Here are 12 crystals of space group P-62m. We want one whose maximum zone-centre phonon frequency without LO shift comes to 218.74 cm⁻¹, within 7.00 cm⁻¹. Candidates are calculated one after another with SevenNet-l3i5 in SevenNet. Previous work has computed the bulk modulus for each candidate. The table collects these values.

```
candidate,bulk modulus (GPa)
KNa2Te3,20
YGaSi,70
MnCoP,128
Zr3Al3Ag2Pd,116
Mg4AsI5,24
Sc6GaTe2,72
ZrHfFe2Si2,181
Ti4P2C,153
PdPtGe,158
Mg4AsCl5,37
Mg4AsBr5,31
ZrNiP,176
```

For crystals of space group P-62m, the bulk modulus and the maximum zone-centre phonon frequency without LO shift tend to rise together. Earlier results show that a higher bulk modulus mostly means a higher maximum zone-centre phonon frequency without LO shift. The search follows that hint.

The first candidate is KNa2Te3. Its maximum zone-centre phonon frequency without LO shift comes out at 128.81 cm⁻¹. That is too low, so the next candidate should have a higher bulk modulus. The choice is Sc6GaTe2, whose bulk modulus is 72 GPa. It gives 215.61 cm⁻¹. This crystal is the one the search was looking for.